What we set out to find was the biaxial strain in the (11-20) plane that brought the volume per atom of ZnCdO2 (R3m) to 14.245 Å³ within 0.010 Å³, using PBE+D4 calculations in CP2K. Only the settings -1, -0.5, 0, +0.5 and +1 % are admissible for the calculations.

To begin with we ran at 0 %, and the result was 14.306 Å³. Since stretching a crystal usually gives it more volume, and our value was too high, we went to −0.5 % next. It came out at 14.249 Å³. The run at −0.5 % gave 14.249 Å³, which met the target of 14.245 Å³. In all we had made two runs.